The band gap of ZrSnSeS3 (P3m1) as a function of pressure

We searched for the pressure that brings the band gap of ZrSnSeS3 (P3m1) to 1.19 eV within 0.02 eV, calculating each setting with GLLB-SC in GPAW. Before the calculations, the structures were relaxed with a different method, PBE+D3(BJ). Calculations are available only at 0, 1.5, 3, 4.5 and 6 GPa, so the answer is limited to these settings.

A first calculation at 6 GPa yields 0.75 eV. With the first run at an extreme setting giving too low a value, there was only one way to go, and 3 GPa was run next, giving 0.99 eV. From a straight line through the two latest points, the target should lie at about 0.5 GPa. The closest setting, 0 GPa, gives 1.19 eV. This lies within the tolerance around the target of 1.19 eV, so the search ends after three runs.

For reference, the runs just described are summarised below in the order in which they were performed.

\begin{tabular}{lr}
\hline
pressure (GPa) & band gap (eV) \\
\hline
6 & 0.75 \\
3 & 0.99 \\
0 & 1.19 \\
\hline
\end{tabular}